Selecting films that contain arsenic by ionisation energy

The task is to identify which of 13 films that contain arsenic has an ionisation energy within 0.060 eV of 5.673 eV, calculating the ionisation energy with r2SCAN in the unnamed code for one candidate at a time.

Earlier calculations give the mean nearest-neighbour distance of each candidate, listed below.

```
candidate	crystal structure	film	mean nearest-neighbour distance (Å)
Al4SbAsP2(11-20)	R3m	6.1 Å	2.39
Ga2InAs2P(11-20)	P3m1	10.3 Å	2.44
Cs4CdAsP(11-20)	R3m	12.4 Å	3.07
GaInAsP(010)	Cm	6.2 Å	2.43
In5AsP4(11-20)	R3m	6.4 Å	2.54
Mn2As2O7(110)	C2/m	15.7 Å	1.76
Ga2In3As5(11-20)	R3m	6.3 Å	2.52
Al2Ga2In2Sb3As3(10-10)	–	7 Å, Sb at the surface	2.53
GaInSbAs(11-20)	R3m	4.4 Å	2.52
AlGa2AsP2(11-20)	P3m1	3.9 Å	2.31
Ga2AsP(11-20)	R3m	7.8 Å	2.36
Zn2GeSnAs4(100)	I-4	5.7 Å	2.43
Al2Ga2AsP3(010)	Cm	5.9 Å	2.35
```

Earlier results show a trend for films that contain arsenic. Those whose mean nearest-neighbour distance is larger mostly have a lower ionisation energy, and this guides the selection.

First, AlGa2AsP2(11-20) is calculated. Its ionisation energy is 5.870 eV.

That is too high, so a crystal with a larger mean nearest-neighbour distance comes next: Ga2AsP(11-20), with a mean nearest-neighbour distance of 2.36 Å. It gives 5.403 eV.

Since the value is below the target, the next candidate has a smaller mean nearest-neighbour distance: Al2Ga2AsP3(010) at 2.35 Å, giving 5.698 eV.

This value matches the target of 5.673 eV within the tolerance, so the search ends with this crystal.